Search among crystals of two elements for a wanted minimum optical phonon frequency

Among 12 crystals of two elements, we looked for a crystal with a minimum optical phonon frequency of 86.57 cm⁻¹, within 2.00 cm⁻¹. Each candidate was calculated separately with PET-MAD-S 1.6 in UPET. The volume per atom of each candidate was already known from earlier calculations and is listed below.

```
candidate  structure  volume per atom (Å³)
InCu          P4/mmm                16.848
TaW2            Fmmm                16.543
Pd2Pb3         P-3m1                24.017
SiPb3           P3m1                35.714
W6Mo            C2/m                15.906
TaW6          I4/mmm                16.193
WSi2          I4/mmm                13.334
OsSi           P2_13                13.439
HfGe           P-3m1                20.444
Si7C            P3m1                17.594
TaNb7         I4/mmm                18.234
Th2Al         I4/mcm                28.267
```

For crystals of two elements, earlier results had shown that the volume per atom and the minimum optical phonon frequency mostly moved in opposite directions, with a larger volume per atom giving a lower minimum optical phonon frequency. We relied on this when choosing.

1. Pd2Pb3 was taken first, and its minimum optical phonon frequency came out at 52.22 cm⁻¹.
2. The result was below the target, and we moved to a smaller volume per atom with HfGe (20.444 Å³), which gave 75.02 cm⁻¹.
3. A linear estimate from the last two results placed the target near a volume per atom of 18.634 Å³. The closest remaining candidate was TaNb7 (18.234 Å³), which gave 85.86 cm⁻¹.

That result matched 86.57 cm⁻¹ within the tolerance, so the search stopped after three runs.